Which of 12 crystals of four elements has a shear modulus of 13 GPa within 3 GPa? To answer this, candidates were calculated one after another using MACE-MPA-0 as implemented in MACE 0.3.16.

Each candidate's mean nearest-neighbour distance is already known from earlier calculations, and the values are tabulated as follows.

| candidate | structure | mean nearest-neighbour distance (Å) |
|---|---|---|
| Ta4Nb2CN2 | P1 | 2.1676 |
| Sr2HfSnO6 | C2/m | 2.1688 |
| Sc2TiSiO7 | Cm | 1.7916 |
| Ti2NbVN4 | R3m | 2.1057 |
| Co2IrRuSi4 | Pm | 2.3455 |
| HfSiSn2O8 | C2/m | 1.9189 |
| Zn2CdHg2Te5 | Imm2 | 2.7541 |
| Zr3VCN3 | Amm2 | 2.2069 |
| CaAl8CdCo2 | Cmmm | 2.5265 |
| Zr4TeS3O4 | R3 | 2.2810 |
| Al3NiPtRh | Amm2 | 2.5467 |
| NaLiTa2O6 | R32 | 2.0408 |

Previous results for crystals of four elements show a general tendency for the shear modulus to be lower when the mean nearest-neighbour distance is larger, and candidates were chosen with this in mind.

1. We began with Zr3VCN3, obtaining a shear modulus of 121 GPa.
2. The value lies above the target. The next candidate, Zn2CdHg2Te5, has a larger mean nearest-neighbour distance of 2.7541 Å and yields 15 GPa.

Its value matches the target of 13 GPa within the tolerance, so this is the crystal being looked for.